This section locates, by PBEsol calculations in Quantum ESPRESSO 7.5, the pressure for which the volume per atom of ZrTi2VSi4 (Pmm2) equals 14.55 Å³ within 0.09 Å³. Calculations are available only at 0, 4, 8 and 16 GPa.

A first run at 0 GPa returns 14.99 Å³. The value so far is too high. Since pressure lowers the volume per atom, the next run used 8 GPa, which gave 14.18 Å³. Drawing a straight line through the last two results gives about 4.3 GPa for the target. At 4 GPa, the nearest setting available, the result is 14.56 Å³. This value falls within the tolerance, and no further runs are needed.